Exercise: at which pressure does the mean nearest-neighbour distance of V2Cu3Ir3 (P-4m2) reach 2.555 Å, within 0.003 Å? We answer this with PBEsol calculations in VASP. Consider only 0, 5, 10, 15 and 20 GPa, since runs at any other setting are not possible here.

Start with 20 GPa. The result is 2.528 Å.

The current result is too low. It is known that pressure usually brings the atoms closer together. The search therefore moves to 10 GPa, which gives 2.554 Å.

This lies within the tolerance, and the search ends.